Which of 9 crystals that contain titanium has a formation energy of −3.2628 eV/atom, to within 0.1000 eV/atom? Candidates are calculated one after another with PBEsol in VASP 6.6.1. For each candidate, the mean nearest-neighbour distance is available from earlier work and appears in the table below.

| candidate | structure | mean nearest-neighbour distance (Å) |
|---|---|---|
| Ca2Ti2MnO8 | C2/m | 1.9566 |
| TiNbCN | Cm | 2.1402 |
| HfTiC2 | Pmmn | 2.1941 |
| HfTiSi2S8 | I-4m2 | 2.1922 |
| SrTiO3 | P4mm | 2.0775 |
| TiTaNb2Co8 | P3m1 | 2.4555 |
| Ti2Nb3WN6 | P3m1 | 2.1345 |
| Ti4Al3Ru | Im-3m | 2.7060 |
| TiAlIr4 | F-43m | 2.6911 |

Among crystals that contain titanium, earlier results indicate that a larger mean nearest-neighbour distance mostly goes with a higher formation energy. The choice of candidates follows this trend. Ti4Al3Ru is taken as the starting candidate, and its formation energy is found to be −0.3568 eV/atom. Too high, so SrTiO3 is tried next, with a smaller mean nearest-neighbour distance of 2.0775 Å. Its result is −3.2847 eV/atom. This lies within the tolerance around the target of −3.2628 eV/atom, so this crystal is the one sought. The search required two runs.